Using Tersoff in LAMMPS, we searched for the biaxial strain in the (111) plane at which the strain normal to the plane of ZnO (zinc blende) equalled -1.812 % within 0.200 %. Calculations were limited to the settings -2, -1, +1 and +2 %.

The first run, at +1 %, gave -0.974 %. The result so far was too high. Since a crystal that is stretched in a plane usually gets thinner across it, the next run used +2 %, which gave -1.899 %. The value was within the tolerance of the target, which ended the search.